We want the biaxial strain in its plane at which WMoSe4 (single layer) has an ionisation energy of 5.37 eV, to within 0.01 eV. The runs use PBEsol in GPAW. The available settings are -2.4, -1.2, 0, +1.2 and +2.4 %. There are no runs at any other setting.

First run, at 0 %: 5.26 eV.

+2.4 % next, since the result is too low and a single run shows no direction. It gives 5.37 eV. That is within the tolerance, so the search stops here.